At what strain along [001] under uniaxial stress is the volume per atom of Sr2ZnMoO6 (Fm-3m) equal to 11.775 Å³, within 0.008 Å³? LDA calculations in GPAW give the answer. The available settings are -2, -1, 0, +1 and +2 %, and no others can be run.

A run at 0 % yields 11.853 Å³. The value so far is too high. Since stretching a crystal usually gives it more volume, the next setting is −1 %. It gives 11.813 Å³. The last two results, joined by a straight line, hit the target at about −2.0 %. A run at −2 %, the nearest setting, gives 11.776 Å³. Close enough to the target. Search finished after three runs.